**Search over strain along [001] under uniaxial stress for a target mean nearest-neighbour distance of LaRu4P12 (Im-3)**

The strain along [001] under uniaxial stress is sought at which the mean nearest-neighbour distance of LaRu4P12 (Im-3) comes to 2.343 Å, to within 0.001 Å. Runs use PBEsol with the unnamed plane-wave code. The answer is limited to the computed settings, which are -1, -0.5, 0, +0.5 and +1 %.

At 0 %, the starting point, the result is 2.347 Å.

The current result is too high, and stretching a crystal usually moves its atoms apart. The search therefore moves to -1 %. This gives 2.340 Å.

The last two results, joined by a straight line, point to about -0.57 %. At -0.5 %, the nearest setting, the result is 2.343 Å.

With this run the target of 2.343 Å is reached within the tolerance, after three runs in all.